This entry tracks a search for the biaxial strain in its plane that brings the ionisation energy of PtTe2 (single layer) to 4.93 eV, within 0.02 eV, using optB88-vdW calculations in CP2K 2026.2. Bear in mind that we can only look at 0, +1, +2 and +4 %, since those are the settings for which runs can be done here.

A first calculation at 0 % yields 4.81 eV. The first run sat at one end of the available settings and its value came out too low. That leaves only the settings on one side, so the next run uses +2 %, which gives 4.98 eV.

A straight-line estimate through the last two runs lands at about +1.4 %. Since +1 % is the nearest available setting, that was run next, giving 4.90 eV. No setting reaches the target within the tolerance. The target of 4.93 eV lies between the results for +1 % and +2 %, which are neighbours, but neither is close enough. The nearer one is +1 %, with 4.90 eV. A straight line between the two results would hit the target at about +1.4 %.